### Selecting crystals that contain oxygen by density

For 8 crystals that contain oxygen, the question is which one has a density of 6.78 g/cm³ within 0.10 g/cm³. Runs use PET-MAD-S 1.6 with UPET 0.3.1, one crystal at a time.

Candidates listed with their known mean atomic mass:

| candidate | structure | mean atomic mass (u) |
|---|---|---|
| GaIn2BiO6 | R3 | 60.43 |
| GeSn3O8 | P2/m | 46.40 |
| LaTaO4 | P2/c | 63.98 |
| TaNb3O8 | C222 | 48.97 |
| Sc3GaO6 | R3 | 30.06 |
| ZrSi2PbO8 | Pmmm | 40.22 |
| YBiO3 | P3m1 | 69.18 |
| MgO | Pm-3n | 20.15 |

Within crystals that contain oxygen, earlier data link a higher mean atomic mass with a higher density in most cases. This guides the choice, and the rule is not applied beyond crystals that contain oxygen.

The first candidate is GaIn2BiO6, with a density of 8.01 g/cm³. The result exceeds the target. Next is TaNb3O8, whose mean atomic mass is lower at 48.97 u, and it gives 6.81 g/cm³. This crystal is the one sought, and the search ends after two runs.